# VW2Si6 (Immm): finding the pressure that gives a chosen lattice parameter b

For VW2Si6 (Immm) I wanted the pressure at which the lattice parameter b reaches 7.80 Å, within 0.01 Å. I searched for it with PBEsol calculations in VASP. Runs can be done at 0, 4, 8, 12 and 16 GPa and at no other setting.

My first run was at 16 GPa. It gave 7.66 Å. The value so far is too low. Since pressure usually shortens the lattice parameters, I moved to 12 GPa, which gave 7.69 Å. A straight line through the last two runs reaches the target at about -2.7 GPa. The nearest setting available is 0 GPa, and it gave 7.80 Å. Since this lies within the tolerance, no further runs were needed. The search took three runs in total.